**Locating the pressure that yields a desired volume per atom for In2Ge2O7 (C2/m)**

We determine the pressure at which In2Ge2O7 (C2/m) attains a volume per atom of 13.328 Å³ to within 0.060 Å³, using revPBE in SIESTA. No setting other than 0, 3, 6 and 12 GPa can be sampled.

The search begins at 0 GPa, with a result of 13.989 Å³. 6 GPa is chosen next because the value is too high and pressure lowers the volume per atom. This run gives 13.336 Å³. This lies within the tolerance, and the search ends after two runs.